We seek the biaxial strain in the (0001) plane at which HfNb2CN2 (P3m1) has a mean nearest-neighbour distance of 2.1894 Å. A deviation of 0.0020 Å is accepted. The mean nearest-neighbour distance is calculated with LDA, using Quantum ESPRESSO. The choice of setting is limited. A run can be made at -1.5, 0, +1.5 and +3 % only.

The search starts at 0 %, which gives 2.1986 Å. So far the result is too high. It is known that stretching a crystal usually moves its atoms apart. The search therefore moves to -1.5 %. The value there is 2.1889 Å. The result is close enough to 2.1894 Å. The search is complete after two runs. By interpolation, the setting for exactly 2.1894 Å is about -1.42 %.